The task is to find the strain along [0001] under uniaxial stress at which the volume per atom of Sc3AlO6 (R3) reaches 10.983 Å³, within 0.020 Å³. Calculations with PET-MAD-S 1.6 in UPET 0.3.1 answer it. The search is limited to -3, -1.5, 0, +1.5 and +3 %. Runs cannot be made at any other setting.

The search starts at +1.5 %. The result is 10.902 Å³. The value so far is too low. It is known that stretching a crystal usually gives it more volume. The next setting is therefore +3 %. It gives 10.992 Å³. The result meets the target of 10.983 Å³ within the tolerance. The search stops after two runs. Between the runs, interpolation places exactly 10.983 Å³ at roughly +2.85 %.